Searching crystals that contain zirconium for a target bulk modulus

This search covered 12 crystals that contain zirconium and sought a bulk modulus of 279.9 GPa, within 8.0 GPa. Each candidate was calculated individually with SevenNet-0 using SevenNet 0.13.0. The volume per atom of each candidate, known from earlier calculations, is listed below.

| candidate | structure | volume per atom (Å³) |
|---|---|---|
| ZrTaSi4 | Amm2 | 15.99 |
| MgZrHf2 | Pmm2 | 22.37 |
| ZrNb2Mn8Al | P3m1 | 13.32 |
| BaSrZrNbO6 | Pmmm | 14.54 |
| Sr5Zr3Si8 | C2 | 23.89 |
| Zr4ZnGeC2 | P-6m2 | 17.10 |
| Ba4ZrSn3O12 | Im-3m | 14.86 |
| Ba3Zr2HfO9 | Cmmm | 15.21 |
| ZrNi2Sb | P6_3/mmc | 16.15 |
| ZrMo3N4 | P-6m2 | 10.75 |
| BaSrZrTiO6 | Pmm2 | 14.12 |
| Zr3Tl | Pm-3n | 23.03 |

Previous results on crystals that contain zirconium showed the volume per atom and the bulk modulus mostly moving in opposite directions, those with a larger volume per atom having a lower bulk modulus. This guided the search.

The first candidate was BaSrZrNbO6, with a calculated bulk modulus of 152.8 GPa. To raise the result, we selected ZrMo3N4, whose volume per atom of 10.75 Å³ was smaller, and obtained 295.3 GPa. As the result was too high, ZrNb2Mn8Al followed, with a larger volume per atom of 13.32 Å³. It gave 180.1 GPa. The interval from 10.75 Å³ to 13.32 Å³ in volume per atom was indicated by the results and the search rule as the location of the wanted crystal. No untried candidate lay within it, so the search was closed. The closest computed value was that of ZrMo3N4, 295.3 GPa.